We are looking for a crystal with a mean nearest-neighbour distance of 2.40 Å, give or take 0.03 Å, among 10 crystals of space group R-3m that contain tin. Each candidate is calculated in turn with PBEsol, using VASP. The mean atomic mass is available for all the candidates, as follows.

| candidate | mean atomic mass (u) |
|---|---|
| GaCo3SnS2 | 61.3 |
| GeSn5N8 | 55.6 |
| Hg4SnS5 | 108.1 |
| Si4Sn | 46.2 |
| Zn4SnS5 | 54.1 |
| Pd2PtSn4 | 126.1 |
| Cd4SnS5 | 72.9 |
| KSn2As2 | 85.3 |
| Sn6BiAs3 | 114.6 |
| SnC | 65.4 |

Among crystals of space group R-3m that contain tin, a higher mean atomic mass has mostly gone with a larger mean nearest-neighbour distance in earlier results. The search uses this as a guide.

First up is Pd2PtSn4, which gives 2.70 Å. As the result is above the target, the next candidate should have a lower mean atomic mass. Sn6BiAs3, at 114.6 u, comes out at 2.91 Å. The rule of thumb fails for Sn6BiAs3, whose result is further off than before. So more than mean atomic mass is at work here. Carrying on. As the result is above the target, the next candidate should have a lower mean atomic mass. Cd4SnS5, at 72.9 u, comes out at 2.72 Å. Above target, hence a candidate with a lower mean atomic mass: Si4Sn, with 46.2 u, giving 2.39 Å. That matches the target of 2.40 Å. Search closed after four runs.